The task is to find the thickness of a film with (110) faces at which CdSe (zinc blende) has a minimum direct gap of 2.667 eV, within 0.050 eV. The runs use PBE0@PBE in GPAW 26.7.0. The crystal structures were relaxed beforehand with a different method, PBEsol. Runs can be made only at 4.3, 8.6, 12.9 and 17.2 Å. Settings in between cannot be run.

A first calculation at 4.3 Å yields 3.449 eV.
A value that is too high at an end setting leaves one direction open. The search takes that direction. 8.6 Å gives 2.897 eV.
Not far enough yet. Continuing in the same direction, the run at 12.9 Å gives 2.649 eV.
The tolerance is met. The search stops here.